This search goes through 11 crystals of two elements to find one with a density of 6.91 g/cm³, within 0.50 g/cm³. The density is calculated with PBE in VASP, one candidate at a time.

To guide the choice, the table below gives the known mean atomic mass for every candidate.

| candidate | structure | mean atomic mass (u) |
|---|---|---|
| Be5Te2 | P3m1 | 42.89 |
| Sn4H | Im-3m | 95.17 |
| RhSb | CsCl type | 112.34 |
| MnHg | P4/mmm | 127.76 |
| Sr3Bi | P-62m | 117.96 |
| MgW | rock salt | 104.07 |
| CsV3 | Cu3Au type | 71.43 |
| IrRu2 | P6_3/mmc | 131.45 |
| PdPt2 | fluorite | 165.53 |
| Ca2Be | P6/mmm | 29.72 |
| Mg2O5 | F-43m | 18.37 |

Here a trend helps: among crystals of two elements, a higher mean atomic mass mostly goes with a higher density, according to earlier results. This guides which candidate to try next. As a first try, MnHg gives 13.50 g/cm³. Because the result is too high, we choose CsV3, whose mean atomic mass of 71.43 u is lower. Its result is 6.70 g/cm³. This crystal matches the target, which ends the search after two runs.